We look for a crystal among 13 crystals of four elements whose effective hole mass is 1.021 mₑ, to within 0.100 mₑ. Each candidate is calculated in turn with mBJ, using VASP. The crystal structures used here had been relaxed beforehand with r2SCAN.

The table below gives the minimum direct gap of the candidates, as obtained in earlier calculations.

\begin{tabular}{lrr}
\hline
candidate & structure & minimum direct gap (eV) \\
\hline
YScB4N6 & Cm & 3.027 \\
Ba2ZrSnO6 & P4/mmm & 3.995 \\
BaSr2Zr3O9 & P-3m1 & 4.441 \\
Sc2AsPO8 & I-4m2 & 5.583 \\
Rb2KAsF6 & Fm-3m & 5.820 \\
Li2La2Si3O10 & I4/mmm & 4.128 \\
BaHfAl2O6 & I-42m & 4.848 \\
Rb2GePbO4 & C2 & 4.016 \\
NbPb2BiO6 & I4/m & 2.436 \\
Rb2AgBiCl6 & Fm-3m & 3.516 \\
BaTi2SnO6 & Amm2 & 2.192 \\
NaLaPb2O6 & I-42m & 0.709 \\
Sc3Al2GaN6 & Pmm2 & 1.913 \\
\hline
\end{tabular}

Since earlier results for crystals of four elements show that a larger minimum direct gap mostly goes with a larger effective hole mass, the minimum direct gap serves as a guide in this search. Starting with Ba2ZrSnO6, we obtain an effective hole mass of 1.775 mₑ. Since the value is too high, the next candidate is YScB4N6, with a smaller minimum direct gap of 3.027 eV. Its result is 1.046 mₑ. Since this is within the tolerance of the target, no further crystals need to be examined.